Among 11 crystals that contain oxygen, one with a density of 5.675 g/cm³ within 0.100 g/cm³ is sought. MACE-MPA-0+D3(BJ) calculations in MACE 0.3.16, one candidate at a time. Known mean atomic mass of each candidate:

```
candidate         mean atomic mass (u)
Li3AsO4 (Pmn2_1)                 19.97
Li2SnO3 (Cmc2_1)                 30.10
Sr2YFeO6 (Fm-3m)                 41.60
Sc2O3 (R3m)                      27.58
Sc2O3 (R-3)                      27.58
BPO4 (I-4)                       17.63
In2CdO4 (spinel)                 58.01
K2TaNbO6 (Pm)                    44.80
YScTa2O8 (P2)                    51.98
Mg2GeSnO6 (C2/m)                 33.59
Y2Se2O (Pnma)                    70.35
```

For crystals that contain oxygen, earlier results link a higher mean atomic mass mostly to a higher density. The choice of candidates follows this.

Starting with Li3AsO4: density 3.129 g/cm³.

Since the result falls short, the next pick has a higher mean atomic mass: YScTa2O8 at 51.98 u, yielding 7.003 g/cm³.

A straight line through the last two results gives a mean atomic mass of about 41.01 u. The nearest candidate left, Sr2YFeO6 with 41.60 u, gives 5.178 g/cm³.

A straight line through the last two results puts the target at a mean atomic mass of about 44.43 u. Nearest among those left is K2TaNbO6 (44.80 u), giving 5.688 g/cm³.

Match found after four runs: this crystal meets 5.675 g/cm³ within tolerance.